A target mean nearest-neighbour distance of 2.344 Å for SrHfCO (R3m), within 0.001 Å, is approached by varying the biaxial strain in the (0001) plane, with each run computed using PET-OMat-S in UPET 0.3.1. Calculations were restricted to -2.4, -1.6, -0.8 and 0 %.

An initial run at -1.6 % yields 2.351 Å.

Because stretching a crystal usually moves its atoms apart and the current value was too high, -2.4 % was chosen for the next run, giving 2.344 Å. The result falls within the tolerance, and the search was terminated at this point.